# Finding the pressure that gives ZnIn2SnO6 (P-6m2) a target mean nearest-neighbour distance

The question here is which pressure brings the mean nearest-neighbour distance of ZnIn2SnO6 (P-6m2) to 2.049 Å within 0.001 Å, and we address it with PBE in GPAW 26.7.0. Runs were possible at 0, 1.5, 3 and 4.5 GPa and at no other settings, which limits the question to these points.

The search opens with a run at 0 GPa, which gives 2.063 Å.
The value so far was too high. Because pressure usually brings the atoms closer together, the next run used 1.5 GPa, which gave 2.056 Å.
Following a linear estimate of about 3.0 GPa from the last two runs, we take the closest available setting, 3 GPa, which gives 2.049 Å.
This lies within the tolerance, so the search ends here.